Candidate by candidate, HSE06 calculations in VASP test 11 crystals of space group R3 that contain oxygen for a minimum direct gap within 0.100 eV of 7.093 eV. The atomic positions and cell shapes are relaxed beforehand with PBE.

For each candidate, the table lists the mean atomic mass, which is known beforehand.

| candidate | mean atomic mass (u) |
|---|---|
| Sc3AlO6 | 25.78 |
| Li2TiWO6 | 34.16 |
| ScAl3O6 | 22.19 |
| Ga2InBiO6 | 55.92 |
| ScAlIn2O6 | 39.76 |
| InFe2BiO6 | 53.15 |
| Sc3GaO6 | 30.06 |
| Na2TiWO6 | 37.37 |
| TaNbAg2O6 | 58.56 |
| LaFe2BiO6 | 55.56 |
| Sc3InO6 | 34.57 |

Earlier results for crystals of space group R3 that contain oxygen show that those with a higher mean atomic mass mostly have a smaller minimum direct gap. This trend guides the choice of candidates. The search starts with Sc3InO6. Its minimum direct gap is 5.426 eV. That is too low, so we pick a crystal with a lower mean atomic mass: ScAl3O6, with 22.19 u. It gives 7.084 eV. This crystal fits the target, and the search finishes after two runs.